The aim was to identify, among 14 films with (001) faces, a crystal whose ionisation energy is 8.47 eV to within 0.20 eV, with each candidate calculated in turn by PBE in Quantum ESPRESSO. Earlier calculations provide the band gap for every candidate, as summarized below.

```
candidate,crystal structure,film,band gap (eV)
ZrSiO4(001),I4_1/a,10.6 Å,3.964
Y2ZrCdO6(001),P2_1/c,5.8 Å,2.240
NaLuO2(001),I4_1/amd,5.0 Å,2.825
CaZnF4(001),I4_1/a,11.2 Å,4.960
Ag2CO3(001),P2_1/m,10.0 Å,1.099
CoSbS(001),P2_13,11.7 Å,0.169
Ba2SnO4(001),I4/mmm,20.2 Å,2.288
MgO(001),Pm-3n,6.6 Å,0.426
GeO2(001),Pa-3,9.5 Å,2.017
KNa2AuO2(001),Pnnm,4.0 Å,1.292
TlBr(001),rock salt,16.9 Å,2.470
Li2InCuP2(001),–,"7 Å, Li at the surface",0.649
ScAlO3(001),C2/m,11.5 Å,3.374
MgF2(001),rutile,9.3 Å,6.075
```

Since earlier results for films with (001) faces show that a larger band gap mostly goes with a higher ionisation energy, the candidates are chosen with this in mind.

We began with Ba2SnO4(001), whose ionisation energy comes out as 3.70 eV. The value lies below the target, and the next candidate, CaZnF4(001), has a larger band gap of 4.960 eV. It yields 8.34 eV. After two runs, CaZnF4(001) yields 8.34 eV, which satisfies the target.